A crystal with the wanted ionisation energy among films with (010) faces

Goal: among 12 films with (010) faces, find one with an ionisation energy of 5.757 eV (tolerance 0.080 eV). Each candidate is calculated separately in GPAW 26.7.0 at the PBEsol level. From previous calculations, the mean nearest-neighbour distance of each candidate is listed below.

<table>
<tr><th>candidate</th><th>crystal structure</th><th>film</th><th>mean nearest-neighbour distance (Å)</th></tr>
<tr><td>AlGa2As3(010)</td><td>Imm2</td><td>18.1 Å</td><td>2.4518</td></tr>
<tr><td>Ag2GeS3(010)</td><td>Cmc2_1</td><td>10.4 Å</td><td>2.2902</td></tr>
<tr><td>GaCuSeS(010)</td><td>Cc</td><td>3.8 Å</td><td>2.2551</td></tr>
<tr><td>GaIn3Sb2As2(010)</td><td>Cm</td><td>4.4 Å</td><td>2.5657</td></tr>
<tr><td>SnS(010)</td><td>Pnma</td><td>8.1 Å</td><td>2.5534</td></tr>
<tr><td>ZnCdSnO4(010)</td><td>–</td><td>10 Å, Zn at the surface</td><td>2.0361</td></tr>
<tr><td>CaHgF4(010)</td><td>Cmmm</td><td>11.1 Å</td><td>2.2230</td></tr>
<tr><td>CdGeSnO4(010)</td><td>–</td><td>10 Å, Ge at the surface</td><td>2.0661</td></tr>
<tr><td>PdSeS(010)</td><td>P2_12_12_1</td><td>8.6 Å</td><td>2.2650</td></tr>
<tr><td>PdPtSe4(010)</td><td>P2_1/c</td><td>11.8 Å</td><td>2.3892</td></tr>
<tr><td>KCSN(010)</td><td>Pbcm</td><td>16.4 Å</td><td>1.7180</td></tr>
<tr><td>Ge2PNO(010)</td><td>Cc</td><td>9.3 Å</td><td>1.8959</td></tr>
</table>

Guide for the choice: in earlier results for films with (010) faces, a larger mean nearest-neighbour distance mostly comes with a lower ionisation energy.

Starting with PdPtSe4(010), the ionisation energy comes out at 4.601 eV. To bring the value up, ZnCdSnO4(010) is chosen (mean nearest-neighbour distance 2.0361 Å, smaller). Result: 6.771 eV. The last two results, joined by a straight line, point to a mean nearest-neighbour distance of about 2.2011 Å. Taking CaHgF4(010), at 2.2230 Å, gives 7.079 eV. CaHgF4(010) does not fit the trend and moves the value away from the target. The mean nearest-neighbour distance cannot be the whole story. To bring the value down, Ag2GeS3(010) is chosen (mean nearest-neighbour distance 2.2902 Å, larger). Result: 5.574 eV. On a linear estimate, the required mean nearest-neighbour distance is about 2.2820 Å. The nearest remaining crystal, PdSeS(010) with 2.2650 Å, gives 4.843 eV. For PdSeS(010) the value went the wrong way. The mean nearest-neighbour distance alone does not decide the outcome. To bring the value up, GaCuSeS(010) is chosen (mean nearest-neighbour distance 2.2551 Å, smaller). Result: 5.718 eV. Close enough to 5.757 eV, so this crystal is the answer. Stopped after six runs.